The question is at which pressure the lattice parameter a of Li2AlCuAs2 (R3m) comes to 4.114 Å, within 0.008 Å. The runs use PET-OMat-S in UPET 0.3.1. Calculations can be done at 0, 2.5, 5 and 10 GPa and at no other setting.

Start at 0 GPa. The run gives 4.159 Å. Result so far: too high. From physics, pressure usually shortens the lattice parameters. The search therefore continues with 5 GPa, which gives 4.067 Å. From the last two runs, a straight line puts the target at about 2.4 GPa. At 2.5 GPa, the closest setting, the run gives 4.112 Å. The run at 2.5 GPa gives 4.112 Å. This meets the target of 4.114 Å. Total: three runs.